Here we have 11 crystals of two elements. We want one whose exciton binding energy is 1.6 eV, give or take 0.1 eV. The runs use G0W0+BSE in VASP, one candidate at a time. The crystal structures were relaxed beforehand with HSE06.

The table shows the refractive index at 589 nm with excitons for each candidate. These values come from earlier calculations.

| candidate | structure | refractive index at 589 nm, with excitons |
|---|---|---|
| ZrO2 | rutile | 2.170 |
| Ta2O5 | C2/c | 2.405 |
| GeO2 | P4_12_12 | 1.605 |
| SiO2 | P6_3/mmc | 1.467 |
| GeO2 | I-42d | 1.651 |
| TiO2 | Pnma | 2.492 |
| GeS2 | P4_12_12 | 2.452 |
| TiO2 | P6_3/mmc | 1.788 |
| Ta2O5 | C2/m | 1.951 |
| Y2O3 | P-3m1 | 2.012 |
| SiO2 | I-42d | 1.502 |

Earlier results hold a useful hint for crystals of two elements. Those with a higher refractive index at 589 nm with excitons tend to have a smaller exciton binding energy. So the refractive index at 589 nm with excitons guides the search. First we calculate Ta2O5 (C2/c). Its exciton binding energy is 0.5 eV. The value is below the target. Next comes SiO2 (P6_3/mmc), whose refractive index at 589 nm with excitons is lower at 1.467. The result is 1.5 eV. This is the crystal we want. It took two runs to find it.